Target: an elastic constant C13 of 55.7 GPa, within 1.0 GPa, among 10 crystals that contain sulfur. Each candidate is calculated separately with PBEsol in VASP 6.6.1.

From earlier calculations, the volume per atom of each candidate is already known:

| candidate | structure | volume per atom (Å³) |
|---|---|---|
| AlGaHgS4 | I-4 | 22.1 |
| CdPbS2 | R-3m | 22.6 |
| AlGaAg2S4 | I-42m | 20.8 |
| AlGaIn2S6 | P-6m2 | 20.6 |
| ScGaCu2S4 | I-42m | 19.3 |
| Nb2SiS | P6_3/mmc | 15.8 |
| Zn2BeSeS2 | I-4m2 | 18.4 |
| MgPb3S4 | R-3m | 23.6 |
| Zn3HgSeS3 | R3m | 21.4 |
| MgZn2HgS4 | P3m1 | 21.5 |

Among crystals that contain sulfur, a larger volume per atom has mostly gone with a lower elastic constant C13 in earlier results, so the search uses that as a guide.

Starting with MgPb3S4, the calculated elastic constant C13 is 49.3 GPa.

That's too low, so next is a crystal with a smaller volume per atom: CdPbS2, at 22.6 Å³. It gives 55.6 GPa.

This result fits, so this crystal is the answer and the search ends.